The search covers 8 crystals that contain manganese, of which one with a mean nearest-neighbour distance of 2.53 Å, to within 0.02 Å, is required. Each candidate is calculated individually with PBEsol in VASP 6.6.1.

The mean atomic mass of each candidate, already known, is listed in the following table.

```
candidate           mean atomic mass (u)
MnPdBiSb (P3m1)                   123.02
Ba2MnMoO6 (P4/mmm)                 52.15
MnReS4 (P2/m)                      61.56
MnAlCo2 (I4/mmm)                   49.95
MnCo2Ni2Pt3 (P4mm)                109.43
MnTlCuN2 (P-4m2)                   70.18
Mn3C4 (Immm)                       30.41
MnFeNi3Pt3 (P4mm)                 109.01
```

Earlier results for crystals that contain manganese show that those with a higher mean atomic mass mostly have a larger mean nearest-neighbour distance, and this guides the choice of candidates. The first candidate is MnAlCo2, for which the mean nearest-neighbour distance comes out as 2.45 Å. Being too low, this value points to a crystal with a higher mean atomic mass. MnReS4, with 61.56 u, is calculated next and gives 2.25 Å. The outcome for MnReS4 runs against the guiding tendency and takes the value further from the target. The mean atomic mass is therefore an imperfect guide, and the search goes on. To raise the result, the search moves to a higher mean atomic mass, selecting MnCo2Ni2Pt3 (109.43 u). The value obtained is 2.53 Å. Accordingly, this is the crystal that was looked for, and no further candidates need be examined.